# Searching crystals that contain aluminium for a chosen band gap

Our target is a band gap of 5.29 eV, with a tolerance of 0.30 eV, somewhere among 16 crystals that contain aluminium. We calculate the candidates one by one with r2SCAN+D4 in VASP. All structures were first relaxed with PBE and then used as they were. Each candidate's mean atomic mass is known in advance. The values are:

| candidate | mean atomic mass (u) |
|---|---|
| AlIn (Cmcm) | 71 |
| LuAl3O6 (R-3) | 35 |
| AlIn3As4 (R3m) | 84 |
| AlIn (rock salt) | 71 |
| CaLiAlF6 (P-31c) | 21 |
| AlIn (P4/mmm) | 71 |
| AlGaF6 (R-3) | 26 |
| AlIn7As6P2 (Pm) | 84 |
| AlGaIn2O6 (P-6m2) | 42 |
| AlInHgSe2S2 (C2) | 81 |
| LuAl6GaO12 (R3) | 30 |
| AlGaPN (P3m1) | 35 |
| Al2GaInO6 (P-6m2) | 33 |
| Al2S3 (R-3c) | 30 |
| AlGaIn2Sb4 (R3m) | 102 |
| Al2AsP (R3m) | 40 |

To choose the next candidate, the workflow relies on earlier results for crystals that contain aluminium: in these, a higher mean atomic mass mostly comes with a smaller band gap.

The first candidate is AlGaF6, and its band gap comes out as 6.72 eV. Since the value is too high, we pick Al2AsP, whose mean atomic mass is higher at 40 u. The calculation gives 1.75 eV. Too low, so we choose a lower mean atomic mass. The next candidate is LuAl6GaO12 (30 u), which gives 5.39 eV. This is the crystal the search was looking for.